The question is: what thickness of a film with (11-20) faces brings the ionisation energy of GaHgSbTe (R3m) to 4.84 eV, to within 0.01 eV? The calculations use PBEsol in the unnamed plane-wave code. Runs can be done at 4.4, 6.6, 8.9 and 11.1 Å, and at no other setting.

Run 1 is at 4.4 Å and gives 5.02 eV. The result of the first run, made at the edge of the range of settings, was above the target. This leaves settings on one side only. Of these, 6.6 Å is run next, with the result 4.84 eV. The value is close enough to the target of 4.84 eV, so no further run is needed.